# Share of Pd replaced by Rh as a handle on the bulk modulus of Pd (fcc)

Which share of Pd replaced by Rh gives Pd (fcc) a bulk modulus of 248 GPa, within 4 GPa? Calculations with PBEsol in Quantum ESPRESSO will tell us. The runs available to us cover 0, 25, 50, 75 and 100 %, and nothing in between.

First we try 100 %, which gives 297 GPa.

Look at where we started: an end of the range, and the value was already too high. Only one direction is left, so we go to 50 %, which gives 249 GPa. That is within the tolerance, so we stop.